Task: find the biaxial strain in the (0001) plane at which GaBP2 (R3m) has a minimum optical phonon frequency of 114.71 cm⁻¹, give or take 0.50 cm⁻¹. Each run uses PBEsol in VASP 6.6.1. Calculations can be run at -4.5, -3, -1.5 and 0 %, and at no other setting.

Run one, at 0 %, returns 124.02 cm⁻¹. The first setting was the outermost one available. Its value was too high. So the remaining choices all lie on one side. We try -1.5 % next and obtain 122.39 cm⁻¹. The change was in the right direction but too small. At -3 %, further along, we get 119.47 cm⁻¹. Fit a straight line to the last two points. It meets the target at about -5.4 %. So the next run is at -4.5 %, the nearest setting, and gives 114.94 cm⁻¹. This meets the target of 114.71 cm⁻¹. We stop here.